Among 13 nitrogen interstitials, I looked for one with a defect formation energy of 2.7 eV, within 0.2 eV, calculating one at a time with LDA in VASP.

Earlier calculations already give the maximum shift of a host atom of every candidate, listed below.

| candidate | crystal structure | defect | max. shift of a host atom (Å) |
|---|---|---|---|
| Mo3Si | Pm-3n | N interstitial, cell of 33 atoms | 0.399 |
| La2Pd3Pt3 | P-4m2 | N interstitial, cell of 33 atoms | 0.273 |
| Al | fcc | N interstitial, cell of 28 atoms | 0.122 |
| AlIr | CsCl type | N interstitial, cell of 33 atoms | 0.354 |
| TiTaAl6 | Cmmm | N interstitial, cell of 33 atoms | 0.103 |
| Si3Ge3N8 | P-6 | N interstitial, cell of 29 atoms | 0.458 |
| ScBe5 | P6/mmm | N interstitial, cell of 37 atoms | 0.189 |
| SiGeN2O | Cc | N interstitial, cell of 31 atoms | 1.454 |
| LiMg2Ga | Heusler | N interstitial, cell of 33 atoms | 0.336 |
| WMo3N4 | P-6m2 | N interstitial, cell of 33 atoms | 0.495 |
| Ta2NbAl9 | C2/m | N interstitial, cell of 37 atoms | 0.131 |
| LaSe | rock salt | N interstitial, cell of 33 atoms | 0.338 |
| Zr2Zn | I4/mmm | N interstitial, cell of 28 atoms | 0.113 |

For nitrogen interstitials, previous results suggest that the maximum shift of a host atom and the defect formation energy mostly rise together. Candidates with a larger maximum shift of a host atom should therefore have a higher defect formation energy, and I chose on that basis.

First up was the N interstitial in La2Pd3Pt3, with a result of 1.5 eV. The value was below the target. Going to a larger maximum shift of a host atom meant the N interstitial in Si3Ge3N8, at 0.458 Å, which gave 4.4 eV. Drawing a straight line through the last two points suggests a maximum shift of a host atom of roughly 0.350 Å. The closest remaining candidate is the N interstitial in AlIr, at 0.354 Å, which gave 2.8 eV. Since this is within the tolerance, this crystal is the answer, found after three runs.